We look for the strain along [1-100] under uniaxial stress at which the mean nearest-neighbour distance of BaTiO3 (P6_3/mmc) reaches 2.1410 Å, within 0.0002 Å, and answer this with r2SCAN calculations in the unnamed code. At present the workflow accepts just the settings -2, -1, 0, +1 and +2 %.

We start at 0 % and get 2.1404 Å.

The current value is too low, and stretching a crystal usually moves its atoms apart. The next run therefore uses +1 % and returns 2.1410 Å. That meets the tolerance, and the search for 2.1410 Å ends here.